Using PBEsol in VASP 6.6.1, candidates from 8 crystals that contain silicon are calculated one after the other until one has a mean nearest-neighbour distance within 0.010 Å of 2.624 Å.

Candidates and their known mean atomic mass:

| candidate | structure | mean atomic mass (u) |
|---|---|---|
| WSiGe | Fdd2 | 94.9 |
| Pd6Si5Ge | P4mm | 71.0 |
| SiGe | P-3m1 | 50.4 |
| Ni8Si7Ge | Cm | 46.2 |
| ZrPdSi | Pnma | 75.2 |
| Ni3PdRu4Si4 | Pm | 66.6 |
| Pt2SiGe | Pmn2_1 | 122.7 |
| CoPdSi2 | Pmn2_1 | 55.4 |

Previous data on crystals that contain silicon link a higher mean atomic mass to a larger mean nearest-neighbour distance in most cases, and that steers which candidate comes next. Starting with ZrPdSi, the result is 2.560 Å. Since this falls short, a candidate with a higher mean atomic mass is chosen: WSiGe (94.9 u), which returns 2.621 Å. Close enough to 2.624 Å. This crystal is the one, found after two runs.